**Finding a crystal of the right density among crystals of the CsCl type**

Which of the 8 crystals of the CsCl type has a density of 10.8 g/cm³, within 0.3 g/cm³? We calculate the density of one candidate after another with revPBE in ABINIT 10.8.3.

What we know beforehand is the mean atomic mass of every candidate, listed here:

| candidate | mean atomic mass (u) |
|---|---|
| MgPd | 65.4 |
| AlIr | 109.6 |
| MgAu | 110.6 |
| BeAl | 18.0 |
| MgAg | 66.1 |
| TaMo | 138.4 |
| ScPt | 120.0 |
| AlRh | 64.9 |

To decide which candidate to try, we rely on earlier results for crystals of the CsCl type, in which those with a higher mean atomic mass mostly also have a higher density. MgAg is calculated first, and its density is 5.7 g/cm³. As this falls short, the next choice is ScPt, whose mean atomic mass of 120.0 u is higher, and its result is 10.9 g/cm³. This is the crystal we were looking for, so the search ends here after two runs.